The aim was a mean nearest-neighbour distance of 2.250 Å for Hf5CN4 (R-3m), with a tolerance of 0.001 Å, reached by varying the biaxial strain in the (0001) plane. All runs were done in Quantum ESPRESSO at the LDA level. Runs were available for -1.5, -0.75, 0, +0.75 and +1.5 %, and only for these.

The run at 0 % came first and yielded 2.236 Å. It is known that stretching a crystal usually moves its atoms apart. With the value too low, +1.5 % was chosen next and gave 2.250 Å. The result lay within the tolerance of the target, so no further runs were made.